NiCuAgSn (Pmm2): adjusting strain along [001] under uniaxial stress to obtain a required uniaxial stress

The aim is to find the strain along [001] under uniaxial stress at which NiCuAgSn (Pmm2) attains a uniaxial stress of 1.125 GPa (tolerance 0.200 GPa). Calculations with PBE in VASP are used to answer this. The admissible settings are limited to -3, -1.5, +1.5 and +3 %.

The search begins at +3 %, which gives 1.911 GPa. At this stage the result is too high. It is known that more stretching needs more tensile stress. The search therefore moves to -1.5 %, where the value is -1.170 GPa. A straight line through the last two runs reaches the target at about +1.9 %. The nearest available setting, +1.5 %, gives 1.052 GPa. This lies within the tolerance, and the search ends here.

The runs described above are collected in the table that follows, ordered as they were performed.

```
strain (%),uniaxial stress (GPa)
3,1.911
-1.5,-1.170
1.5,1.052
```